Our aim is a volume per atom of 15.8 Å³ for ZrPtSi2 (Pmn2_1), within 0.1 Å³, by choosing the biaxial strain in the (001) plane. We find the right setting through LDA calculations done with SIESTA 5.4.2. Only the following settings can be computed: -3, -1.5, 0, +1.5 and +3 %.

A first run at -3 % gives a value of 14.8 Å³. The result is too low. Physics helps with the next choice here: stretching a crystal usually gives it more volume. Following this, we move to -1.5 %, which gives 15.0 Å³. Fitting a straight line to the last two points, we expect the target at roughly +4.5 %. The closest available choice, +3 %, yields 15.8 Å³. This value is close enough to the target, so the search is finished.

The following table gathers every run discussed so far, listed in the order in which they were performed.

| strain (%) | volume per atom (Å³) |
|---|---|
| -3 | 14.8 |
| -1.5 | 15.0 |
| 3 | 15.8 |